# A search among crystals of space group P-6m2 for a prescribed density

Which of 11 crystals of space group P-6m2 has a density of 8.295 g/cm³, within 0.300 g/cm³? The candidates are calculated one by one with SevenNet-0 in SevenNet.

The following table gives the mean atomic mass of every candidate, which is known in advance.

```
candidate   mean atomic mass (u)
CaNi4Si2Pb                  67.3
ZrTiInN                     67.0
VTl2CS                     100.8
Sc4HgPb                     97.9
NbIr6Mo                    167.8
Ta2AsP                     116.9
YAlNi4                      58.4
TaNbCo4                     84.9
Sc2GaInO6                   37.0
KBaGeO3F                    45.2
Zn2TeSe                     84.3
```

Among crystals of space group P-6m2, a higher mean atomic mass has mostly gone with a higher density in earlier results, and the search makes use of this.

1. For Zn2TeSe, the first candidate, the calculated density is 6.372 g/cm³.
2. The result lies below the target. Moving to a higher mean atomic mass, the next candidate is VTl2CS, at 100.8 u, and it gives 8.336 g/cm³.

Having reached the target after two runs, the search ends with this crystal.